Tuning the volume per atom of SrZrO3 (cubic perovskite) by pressure

The aim is to find the pressure that brings the volume per atom of SrZrO3 (cubic perovskite) to 13.99 Å³, to within 0.03 Å³. Calculations use LAK in VASP. Any run has to use one of 0, 2.5, 5 and 7.5 GPa.

The first run, at 5 GPa, gives 14.16 Å³.
The value so far is too high. Since pressure lowers the volume per atom, the next run uses 7.5 GPa, which gives 13.97 Å³.
The target of 13.99 Å³ is thus met within the tolerance after two runs.